Using PBEsol in SIESTA 5.4.2, we searched for the pressure at which the density of Ni2AsP (C2/m) came to 7.363 g/cm³, within 0.020 g/cm³. For this question, the available settings were 0, 2, 4, 6 and 8 GPa, and each run used one of these values.

At 4 GPa, the first calculation gave 7.212 g/cm³. At this point the value was too low. From physics, pressure raises the density. Following this, 6 GPa was run next and gave 7.287 g/cm³. A straight line through the last two runs reached the target at about 8.0 GPa. The nearest available setting was 8 GPa, which gave 7.362 g/cm³. This was within the tolerance of the target, so the search ended.